This workflow looks for the strain along [001] under uniaxial stress that brings the volume per atom of TeSe3 (P4/mmm) to 23.55 Å³, allowing a deviation of 0.02 Å³, and answers the question with LDA calculations in GPAW 26.7.0. Runs are possible only at the following settings: -0.8, 0, +0.8 and +1.6 %.

The initial run is made at +1.6 % and returns 23.73 Å³. The value obtained so far is too high. Because stretching a crystal usually gives it more volume, the search moves to 0 %, which gives 23.55 Å³. This result lies within the tolerance around the target of 23.55 Å³, so the search stops here after two runs.